**Screening crystals that contain tellurium for a target effective electron mass**

To find which of 13 crystals that contain tellurium reaches an effective electron mass of 0.84 mₑ within 0.03 mₑ, candidates are calculated in turn with PBEsol in VASP.

Previous calculations supply the minimum direct gap of all candidates, as shown in the table below.

```
candidate,structure,minimum direct gap (eV)
CuTeCN,R3m,1.562
TeH2O3,P1,3.440
Y2TeSe2,I-4m2,0.621
Y8Te3SO8,P4/mmm,1.536
Ga2PbTe4,Cccm,0.703
LiIn2AgTe4,I-4,0.805
Ba3GeTe4,Pm-3m,1.033
Mg3Te2S,I-4m2,2.018
SrCa2Te3,P-3m1,2.388
SrAg2Te2,P-3m1,0.811
Cd5TeSeS3,Imm2,0.440
Zn2Cd2Te2SeS,Amm2,0.452
In2CdTe4,I-4,0.781
```

The search is guided by a trend seen in earlier results for crystals that contain tellurium, where a larger minimum direct gap mostly comes with a larger effective electron mass. The first candidate is CuTeCN, and its effective electron mass comes out as 0.67 mₑ. The value is below the target. The next candidate therefore has a larger minimum direct gap: Mg3Te2S, at 2.018 eV, gives 0.21 mₑ. Against the rule of thumb, Mg3Te2S gave a value further from the target. The minimum direct gap alone does not decide the outcome, and the search goes on. To raise the value toward the target, we move to a larger minimum direct gap with TeH2O3, whose minimum direct gap is 3.440 eV. Its result is 0.83 mₑ. That value is close enough to the target of 0.84 mₑ, so this crystal is the one sought.